## Finding the share of N replaced by O that gives YSc2InN4 (P2/m) a chosen lattice parameter b

At which share of N replaced by O does the lattice parameter b of YSc2InN4 (P2/m) reach 3.26 Å, to within 0.01 Å? We answer this with r2SCAN calculations in VASP. Only the settings 0, 6.25, 12.5 and 25 % are available for runs.

Our first run is at 0 %. It yields 3.30 Å. Since the first run already used a setting at the edge of the range and gave too high a value, only one direction is left. The run with 12.5 % gives 3.28 Å. A straight line through the two latest results hits the target at about 25.0 %. The closest setting is 25 %, with a result of 3.26 Å. This result is close enough to 3.26 Å, so we stop here.